## Search over share of Sc replaced by Y for a chosen density of ScInO3 (R3c)

Goal: find the share of Sc replaced by Y that brings the density of ScInO3 (R3c) to 5.50 g/cm³, give or take 0.02 g/cm³. Method: PBE, code: Quantum ESPRESSO. Calculations can be done at 0, 25, 50, 75 and 100 %, and at no other setting.

We start at 50 % and get 5.75 g/cm³. That is too high, and a single run does not tell us which way to go, so we make a second run at 25 %. It gives 5.63 g/cm³. Going further in the same direction, we run at 0 % and obtain 5.51 g/cm³. This is close enough to the target of 5.50 g/cm³, and the search stops after three runs.